Screening crystals that contain hafnium for a given band gap

A band gap of 1.94 eV, within 0.09 eV, is sought among 9 crystals that contain hafnium. Candidates are calculated one after another with WC in SIESTA. Earlier calculations provide the mean nearest-neighbour distance of all candidates. They are collected in the table below.

```
candidate,mean nearest-neighbour distance (Å)
HfTiO4 (Pmc2_1),1.8920
Ba2SrHfTi2O9 (P3m1),2.1415
KYHf2S6 (Amm2),2.5713
ZrHfMo4N6 (P3m1),2.1926
HfCo (CsCl type),2.6890
Hf5GeN8 (F-43m),2.0501
HfRe2 (P6_3/mmc),2.7282
HfMo3N4 (P2/m),2.1812
Hf2TiSnO8 (I-42m),1.9808
```

Among crystals that contain hafnium, a larger mean nearest-neighbour distance mostly goes with a smaller band gap, according to earlier results. The search made use of this. The first candidate is KYHf2S6. Its band gap is 0.52 eV. The value is too low. The search moves to a smaller mean nearest-neighbour distance. HfMo3N4, with 2.1812 Å, gives 0.00 eV. For HfMo3N4, the value went the wrong way. So the mean nearest-neighbour distance alone does not decide the result. The search goes on. A crystal with a smaller mean nearest-neighbour distance is needed because the last value is too low. The choice falls on HfTiO4 (mean nearest-neighbour distance 1.8920 Å), which gives 2.87 eV. A linear estimate from the last two results gives a mean nearest-neighbour distance of about 1.9857 Å. The closest remaining crystal is Hf2TiSnO8, at 1.9808 Å. Its result is 1.88 eV. This crystal is the one sought. The search needed four runs in total.